This search seeks the strain along [001] under uniaxial stress for which the band gap of Al7GaN8 (Pmm2) equals 3.189 eV within 0.006 eV. All runs are rev-vdW-DF2 calculations in CP2K. The crystal structures had been relaxed beforehand with a different method, PBEsol. Only the settings 0, +0.5, +1 and +1.5 % are available for calculation.

Starting at 0 %, the result is 3.257 eV. At the starting setting, which lies at one end of the range, the value came out too high. All remaining candidates lie on one side of this setting. Of these, +1 % was run next. Its result is 3.200 eV.

The direction was right, but the step was short. At +1.5 %, further on, the result is 3.172 eV. Between +1 % and +1.5 % there is no further setting to try. The results for these two settings enclose the target of 3.189 eV. Neither is close enough to it. The best available choice is +1 %, which gives 3.200 eV. A linear estimate puts the target at about +1.20 %.